To find which of 11 crystals that contain zinc has a minimum direct gap of 0.66 eV within 0.06 eV, calculations with optB88-vdW in CP2K were carried out candidate by candidate. The structures used had been relaxed beforehand with r2SCAN.

The candidates are listed below together with their known mean atomic mass.

```
candidate        mean atomic mass (u)
ZnO (R3m)                       40.69
ZnTe (R3m)                      96.49
CdZnS2 (P3m1)                   60.48
ZnCdO2 (Pmn2_1)                 52.45
Zn2CdTe3 (P3m1)                104.33
ZnS (R3m)                       48.72
V2ZnO6 (C2/m)                   29.25
ZnIn2Se4 (I-4)                  87.27
ZnCd4Te5 (R3m)                 115.30
ZnSe (R3m)                      72.18
Mg2ZnO3 (P3m1)                  27.00
```

Earlier results for crystals that contain zinc show that those with a higher mean atomic mass mostly have a smaller minimum direct gap. This relation was used to guide the choice of candidates.

For ZnO, the first candidate, the calculation gave 0.81 eV. This result is too high, so a candidate with a higher mean atomic mass was taken next: ZnS, with a mean atomic mass of 48.72 u. It gave 2.09 eV. For ZnS, the value departed from the target, showing that the mean atomic mass is not all that matters. The search went on. As the value exceeded the target, Zn2CdTe3, whose mean atomic mass is higher at 104.33 u, was calculated next and gave 0.72 eV. The result matches the target of 0.66 eV, and the search among the crystals was ended.